**AlBN2 (P3m1): adjusting share of Al replaced by In to obtain a required lattice parameter c**

For AlBN2 (P3m1), the question is which share of Al replaced by In yields a lattice parameter c of 4.66 Å, within 0.03 Å. The answer is sought through PBEsol calculations performed with VASP 6.6.1. The runs were restricted to 0, 33.3, 66.7 and 100 %, and no other settings can be evaluated.

A first calculation is made at 33.3 %, with the result 4.83 Å.

A second run is needed to find the direction, the first value being too high. It is made at 0 % and gives 4.67 Å.

This lies within the tolerance, and the search ends here.